Candidate by candidate, HSE06@PBE calculations in GPAW 26.7.0 test 14 crystals that contain platinum for a minimum direct gap within 0.03 eV of 2.05 eV. We take the structures as relaxed with rev-vdW-DF2 and do not relax them again. The search can draw on the mean atomic mass, known for all candidates and listed below.

```
candidate           mean atomic mass (u)
PtSnSe3S (C2/m)                     97.1
ZrHfPtSe6 (R3)                     104.3
HfPtS4 (P2/m)                       83.6
ZrPtSe2S2 (P3m1)                    84.7
ZrPtSnSe6 (R3)                      97.6
PtAsF (P3m1)                        96.3
PdPtSe4 (P2_1/c)                   102.9
PtS2 (CdI2 type)                    86.4
PtGeO2 (P4mm)                       74.9
PtSnSe2S2 (P3m1)                    89.3
PtSn2Se2S4 (P-3m1)                  79.9
ZrPtSe3S (Pm)                       92.5
HfPtSe3S (Pm)                      107.1
ZrPtS4 (P-3m1)                      69.1
```

In earlier results for crystals that contain platinum, candidates whose mean atomic mass is higher mostly have a minimum direct gap that is smaller. This guides which one the search tries.

ZrPtSnSe6 goes first, with a minimum direct gap of 1.69 eV.

That is too low, so we pick a crystal with a lower mean atomic mass: ZrPtSe2S2, with 84.7 u. It gives 2.01 eV.

The last two results, joined by a straight line, suggest a mean atomic mass of about 83.1 u. Among those left, HfPtS4 (83.6 u) fits best. Its result is 1.78 eV.

Here the rule of thumb fails: HfPtS4 lands further from the target, and the mean atomic mass proves only a rough guide. The search continues. To raise the value, we try PtGeO2, with a mean atomic mass of 74.9 u, which is lower. It returns 1.91 eV.

Since the value lies below the target, we choose ZrPtS4 for its lower mean atomic mass, 69.1 u. Its result is 2.04 eV.

The result meets the target of 2.05 eV, so this crystal is the answer.